# Determination of the biaxial strain in the (0001) plane at which BaHfFe2O6 (R3) attains a specified mean nearest-neighbour distance

A value of the biaxial strain in the (0001) plane is sought for which BaHfFe2O6 (R3) has a mean nearest-neighbour distance of 2.0506 Å, within 0.0010 Å. The mean nearest-neighbour distance is calculated with PET-OMat-S+D3(BJ) using UPET 0.3.1. Runs are limited to the following settings: -3.6, -2.4, -1.2 and 0 %.

At -2.4 %, a value of 2.0422 Å is obtained. Because stretching a crystal usually moves its atoms apart, a value that is too low indicates on which side the search should continue. Accordingly, -1.2 % is tried next, and 2.0501 Å is obtained. The target of 2.0506 Å is thus reached within the tolerance, and the search ends here.